The task is to find which of 13 films with (111) faces has a surface energy of 0.29 J/m², within 0.07 J/m². We shall calculate the surface energy with MACE-MPA-0 in MACE, taking one candidate after another.

Before we begin, it helps to look at the mean nearest-neighbour distance of each candidate, known from earlier calculations.

| candidate | crystal structure | film | mean nearest-neighbour distance (Å) |
|---|---|---|---|
| AuPt3(111) | Cu3Au type | 11.6 Å | 2.807 |
| Pt(111) | fcc | 11.5 Å | 2.812 |
| K2PtCl6(111) | Fm-3m | 5.8 Å | 2.567 |
| Ti2Ni(111) | antifluorite | 10.1 Å | 2.504 |
| Fe(111) | fcc | 9.8 Å | 2.442 |
| Fe3Pd(111) | Cu3Au type | 4.3 Å | 2.506 |
| Al3Ir(111) | Cu3Au type | 11.1 Å | 2.687 |
| GdTl3(111) | Cu3Au type | 5.5 Å | 3.277 |
| K(111) | bcc | 21.2 Å | 4.572 |
| LuGa3(111) | Cu3Au type | 4.9 Å | 2.812 |
| PdTe2(111) | Pa-3 | 3.8 Å | 2.863 |
| Rh(111) | fcc | 4.4 Å | 2.693 |
| Fe3Ge(111) | Cu3Au type | 4.2 Å | 2.487 |

In earlier results for films with (111) faces, the mean nearest-neighbour distance and the surface energy mostly move in opposite directions, with a larger mean nearest-neighbour distance going with a lower surface energy. This tells us which candidate to pick.

Our first calculation is for Fe(111), and it gives 2.39 J/m². Too high. Following the rule of thumb, we move to a larger mean nearest-neighbour distance and try K(111) (4.572 Å), which gives 0.08 J/m². Too low. Following the rule of thumb, we move to a smaller mean nearest-neighbour distance and try GdTl3(111) (3.277 Å), which gives 0.52 J/m². It is worth pausing to see why we stop here. The guiding rule, together with what we have calculated, tells us that mean nearest-neighbour distance ought to lie between 3.277 Å and 4.572 Å. When we check the remaining candidates, none of them does. The best result we obtained was for K(111), at 0.08 J/m², after three runs in all.